Target: a density of 12.526 g/cm³ for Pt2SiGe (P2_1/m), within 0.006 g/cm³. The biaxial strain in the (010) plane is varied. Runs use PET-OMat-S in UPET 0.3.1. Runs are available only at 0, +0.5, +1 and +1.5 %.

First run: 0 %, giving 12.653 g/cm³. So far the value is too high. The search moves to +1 % because stretching a crystal usually lowers its density. Result: 12.565 g/cm³. A straight line through the last two runs reaches the target at about +1.44 %. The nearest setting available is +1.5 %. It gives 12.526 g/cm³. This meets the target of 12.526 g/cm³. No further runs.